Setting the volume per atom of Cu3Pt (Cu3Au type) through the pressure

Calculations with MEAM, carried out in LAMMPS, are used to find the pressure at which Cu3Pt (Cu3Au type) has a volume per atom of 12.504 Å³, to within 0.040 Å³. At settings other than 0, 3, 6, 9 and 12 GPa, no runs could be done.

At 0 GPa, the first calculation yields 12.717 Å³. The current result is too high, and pressure lowers the volume per atom. This fixes the side on which the next setting is chosen. At 6 GPa the calculation gives 12.284 Å³. A straight line through the last two runs reaches the target at about 3.0 GPa. The nearest available setting is 3 GPa, which gives 12.490 Å³. The deviation from the target is now within the tolerance, and the search is concluded.